### Finding a given density among crystals that contain fluorine

The question is which of 12 crystals that contain fluorine has a density of 3.31 g/cm³, within 0.10 g/cm³. The density is calculated with r2SCAN in VASP, one candidate at a time.

The candidates are listed below together with their known mean atomic mass.

| candidate | mean atomic mass (u) |
|---|---|
| Na2CoF6 (Fm-3m) | 24.32 |
| NaAgF2 (P3m1) | 42.21 |
| LuYCl2F4 (I4/mmm) | 51.35 |
| MgIn2N2F2 (F-43m) | 45.71 |
| BiTeF (P6_3mc) | 118.53 |
| KBe2BO3F2 (R32) | 17.10 |
| Na2NiF6 (Fm-3m) | 24.30 |
| NaAsF6 (R-3) | 26.49 |
| LiMgF3 (cubic perovskite) | 17.65 |
| Cs2PO3F (Pnma) | 51.97 |
| Cu2NF (P-4m2) | 40.02 |
| NaSrCO3F (P-6m2) | 27.09 |

Earlier results for crystals that contain fluorine show that those with a higher mean atomic mass mostly have a higher density, and this guides the choice of candidates.

The first candidate is MgIn2N2F2, with a calculated density of 5.23 g/cm³. As the result is too high, the search moves to a lower mean atomic mass and takes KBe2BO3F2 (17.10 u), which comes out at 2.45 g/cm³. By a linear estimate from the last two results, the target corresponds to a mean atomic mass near 25.95 u. The closest remaining candidate is NaAsF6 (26.49 u), which yields 3.35 g/cm³. The search ends with NaAsF6, whose result of 3.35 g/cm³ is within the tolerance. It took three runs.